**Finding the share of S replaced by Se at which ZnS (zinc blende) has the desired static permittivity**

Runs with PBE in VASP were used to locate the share of S replaced by Se at which the static permittivity of ZnS (zinc blende) equals 9.94 to within 0.05. Runs are restricted to the following settings: 0, 25, 50 and 75 %.

At 25 %, the first calculation gives 9.79. This falls short of the target. A second run at 50 % is needed to see which way to move, and it gives 10.06. The search ends without a match. The results for 25 % and 50 %, which are adjacent settings, bracket 9.94, yet both miss the tolerance. Best is 50 % with 10.06, and interpolating linearly gives about 39 %.